Matching a set minimum direct gap among crystals of four elements

The task is to find, among 10 crystals of four elements, one whose minimum direct gap is 1.99 eV within 0.09 eV. Calculations use PBEsol in VASP 6.6.1, one crystal at a time. Already available for all candidates is the mean atomic mass:

| candidate | structure | mean atomic mass (u) |
|---|---|---|
| Mg2Al3InO8 | R-3m | 27 |
| AlGa2BN4 | Cm | 29 |
| BaAuTeF | P4/nmm | 120 |
| SrTi2PbO6 | I4mm | 49 |
| MgZn4Se2S3 | R3m | 54 |
| YScAlN3 | P2/c | 34 |
| K2NaRhF6 | Fm-3m | 32 |
| La2YAlO6 | P3m1 | 49 |
| CaMg2CdS4 | Cm | 41 |
| Y2AlIn3N6 | Amm2 | 53 |

Earlier results for crystals of four elements show that those with a higher mean atomic mass mostly have a smaller minimum direct gap. This guides the choice here.

The first candidate is AlGa2BN4. Its minimum direct gap comes out at 2.82 eV.

Above the target. A higher mean atomic mass is tried with SrTi2PbO6 (49 u), which gives 2.01 eV.

This crystal is the one looked for, found after two runs.